Screening films with (11-20) faces that contain phosphorus for a target ionisation energy

To find which of 10 films with (11-20) faces that contain phosphorus reaches an ionisation energy of 5.021 eV (within 0.020 eV), candidates were run one by one with PBE in GPAW. Relaxation of the crystal structures had been carried out with LDA beforehand. For each candidate, the band gap is already known from earlier calculations:

\begin{tabular}{lrrr}
\hline
candidate & crystal structure & film & band gap (eV) \\
\hline
Ga3AsP2(11-20) & P3m1 & 3.9 Å & 1.754 \\
Ga2SbP(11-20) & – & 8 Å, Sb at the surface & 0.878 \\
AlInAsP(11-20) & R3m & 8.1 Å & 1.311 \\
Ga3SbP2(11-20) & P3m1 & 4.0 Å & 1.645 \\
Al2Ga2In2As5P(11-20) & – & 8 Å, P at the surface & 1.157 \\
GaBP2(11-20) & R3m & 3.5 Å & 1.594 \\
In3AsP2(11-20) & P3m1 & 6.3 Å & 0.509 \\
Ga4SbAsP2(11-20) & – & 8 Å, As at the surface & 0.971 \\
Ga4BiSbP2(11-20) & – & 8 Å, Bi at the surface & 0.834 \\
InCuPI(11-20) & R3m & 14.5 Å & 0.927 \\
\hline
\end{tabular}

As earlier results for films with (11-20) faces that contain phosphorus show, a larger band gap usually means a higher ionisation energy. Candidates are chosen with this in mind. Al2Ga2In2As5P(11-20) was calculated first and gives 5.062 eV. Next, Ga4SbAsP2(11-20), picked for its smaller band gap of 0.971 eV because the last value was too high. It returns 5.014 eV. The crystal meets the requirement, so no further candidates are checked. Total: two runs.